We want the biaxial strain in the (0001) plane at which Si3Sn (P3m1) has a density of 3.567 g/cm³, with a tolerance of 0.006 g/cm³. Each run is a GFN1-xTB calculation in tblite. Runs can be done at -2.4, -1.6, -0.8 and 0 %, and at no other setting.

At 0 %, the first run gives 3.492 g/cm³. The next run uses -0.8 % and gives 3.532 g/cm³. This choice follows from two facts: the value so far is too low, and stretching a crystal usually lowers its density. The linear estimate from the last two runs is about -1.50 %. At -1.6 %, the nearest available setting, the result is 3.570 g/cm³. No further runs are needed, because this value is within the tolerance. In total, the search took three runs.